We seek the pressure at which the change in volume per atom of LaAs (rock salt) reaches -3.626 % within 0.200 %, using calculations with PBEsol in SIESTA 5.4.2. The accessible settings are limited to 1, 2, 3 and 4 GPa.

The first run, at 1 GPa, gives -1.266 %. The value from the first run, made at an extreme setting, exceeds the target. The search therefore moves to the settings on one side, starting with 3 GPa, which gives -3.575 %. This lies within tolerance, so the search stops after two runs.